Finding the biaxial strain in the (001) plane that sets the strain normal to the plane of HfTiPb2O6 (P4mm)

For HfTiPb2O6 (P4mm), the strain normal to the plane should be -1.5 %, within 0.4 %. Which biaxial strain in the (001) plane gives this? PET-OMat-S calculations in UPET 0.3.1 are used to find out. The available settings are -2, -1, +1 and +2 %, and no others.

We begin at -2 % and get 5.0 %.

The current value is too high. Physics tells us that a crystal that is stretched in a plane usually gets thinner across it. This points to +1 %, which gives -1.4 %. This meets the target -1.5 %. No further runs are needed.